This search looks among 14 crystals of space group Imm2 for one with a formation energy of −1.609 eV/atom, within 0.100 eV/atom. Candidates are calculated one by one with r2SCAN in VASP 6.6.1. Earlier calculations give the volume per atom of each candidate. The table lists these values.

```
candidate    volume per atom (Å³)
Zn2BeSeS2                   18.69
KAlRu2O6                    10.80
HfTa2W2C5                   11.04
HfTi2VO8                    10.79
BiAs3Te4Se2                 27.33
Cd4HgTe5                    35.32
GeBi2Te2S2                  30.55
TaNb3C4                     11.59
SrCaNb2O6                   12.75
Al5As3P2                    21.87
Hf2GeC                      15.28
Al2InSb3                    31.27
GaInBP3                     18.71
ZrHf2Ti2N5                  10.92
```

We choose candidates using a trend in earlier results for crystals of space group Imm2. In these, the formation energy is mostly higher when the volume per atom is larger.

The search begins with TaNb3C4. Its formation energy is −0.269 eV/atom.

Since the value is too high, we move to a smaller volume per atom. The candidate is HfTi2VO8 (10.79 Å³), which gives −3.283 eV/atom.

This is too low, so the next candidate has a larger volume per atom: HfTa2W2C5, with 11.04 Å³. It gives −0.441 eV/atom.

This is too high, so the next candidate has a smaller volume per atom: KAlRu2O6, with 10.80 Å³. It gives −1.594 eV/atom.

This matches the target of −1.609 eV/atom. The search stops with this crystal.